### Target film height of In2TeSe (single layer): search over the biaxial strain in its plane

The biaxial strain in its plane is varied until the film height of In2TeSe (single layer) lies within 0.005 Å of 5.323 Å. The film height is obtained with r2SCAN in the unnamed plane-wave code. Only the settings 0, +0.75, +1.5 and +2.25 % are available for calculation.

Starting at 0 %, the result is 5.420 Å. A value that is too high at the end of the range leaves only one direction open. This was the case for the first run. The next run used +0.75 %. The calculation gave 5.387 Å. From a straight line through the last two results, the target lies at about +2.20 %. The next run is at +2.25 % and gives 5.320 Å. This result matches the target of 5.323 Å within the tolerance. The search ends here, after three runs.